Using PET-OMAD-S in UPET, the minimum optical phonon frequency was calculated for one candidate at a time, to find which of 14 crystals of two elements reaches 41.16 cm⁻¹, within 8.00 cm⁻¹.

Below, each candidate is listed with its bulk modulus as found in earlier calculations.

| candidate | structure | bulk modulus (GPa) |
|---|---|---|
| MgO | wurtzite | 114.9 |
| Zn4C3 | R-3m | 130.2 |
| VW4 | Fmmm | 269.8 |
| Si11Ge | Pmm2 | 86.0 |
| Zr3Hf | Cu3Au type | 88.8 |
| GaP | P4_2/mnm | 73.5 |
| SrPd2 | cubic Laves | 90.4 |
| ZnAg3 | Cu3Au type | 110.6 |
| Ba2Si | Pnma | 23.6 |
| Si7Sn3 | I-4m2 | 69.3 |
| TaO | Pm-3m | 269.4 |
| TaPd2 | Immm | 215.6 |
| Mn2B | I4/mcm | 305.0 |
| LuB2 | P6/mmm | 178.1 |

Earlier results for crystals of two elements show that those with a higher bulk modulus mostly have a higher minimum optical phonon frequency. This guides the choice of the next candidate.

First in line is Zr3Hf. Its minimum optical phonon frequency is 108.22 cm⁻¹. That is too high, so a crystal with a lower bulk modulus comes next: Ba2Si, with a bulk modulus of 23.6 GPa. It gives 40.26 cm⁻¹. So this is the crystal we were after, and no further candidates need checking.